The aim is to identify, among 9 crystals that contain arsenic, a crystal whose Young's modulus is 227.84 GPa within 1.00 GPa. Candidates are calculated sequentially with MACE-MPA-0, using MACE.

The table below lists the mean nearest-neighbour distance of each candidate, taken from earlier calculations.

```
candidate               mean nearest-neighbour distance (Å)
Ca3BAsO3 (P6_3/mmc)                                    1.97
Sr4Au3PtAs4 (P6_3/mmc)                                 2.81
Al3In2As3P2 (Imm2)                                     2.45
Al8Sb4AsP3 (R3m)                                       2.46
GaAl3As4 (P3m1)                                        2.48
InBAsP (Pmn2_1)                                        2.15
Ga7AsP6 (Imm2)                                         2.39
Cd2As2O7 (Fd-3m)                                       1.96
Al5As4P (Cm)                                           2.44
```

For crystals that contain arsenic, earlier results indicate that the Young's modulus is mostly lower where the mean nearest-neighbour distance is larger. This trend is used to select the next candidate.

For the first candidate, InBAsP, the Young's modulus comes out as 73.61 GPa. With the value too low, the next choice is Cd2As2O7, whose mean nearest-neighbour distance of 1.96 Å is smaller. The calculation gives 227.30 GPa. The result agrees with the target of 227.84 GPa within the tolerance, and this crystal is therefore the one that was sought.